Among 14 crystals of space group Pmmm that contain platinum, the one with a net spin moment per atom of 0.827 μB, within 0.050 μB, was sought. The net spin moment per atom was calculated for one candidate at a time with PBEsol in FLEUR.

For each candidate, the density of states near the Fermi level is known from previous calculations and is shown in the table below.

```
candidate	DOS within 0.2 eV of the Fermi level (states/eV per atom)
FeNiPdPt	0.85
FeCo2Pt	0.99
Ni2PdPt	1.52
Co2PdPt	1.16
FeCoPt2	1.01
Fe3Co3Pt2	1.04
MnCoNi5Pt	1.32
CoNiPt2	1.16
MnFeNi5Pt	0.72
CoNiCuPt	1.39
CoNiPdPt	1.38
Mn2PdPt	0.46
Fe2CoPt	1.08
AlCo2Pt	1.17
```

Earlier results for crystals of space group Pmmm that contain platinum show that those with a higher density of states near the Fermi level mostly have a smaller net spin moment per atom. This relation was used to guide the choice of candidates.

First, Mn2PdPt was calculated, yielding a net spin moment per atom of 2.176 μB.

As the value exceeded the target, Co2PdPt, whose density of states near the Fermi level is higher at 1.16 states/eV per atom, was calculated next and gave 1.113 μB.

A straight line through the last two results places the target at a density of states near the Fermi level of about 1.35 states/eV per atom. Of the remaining candidates, CoNiPdPt comes nearest (1.38 states/eV per atom), and it gave 0.862 μB.

This crystal is thus the one that was looked for, and no further candidates were calculated.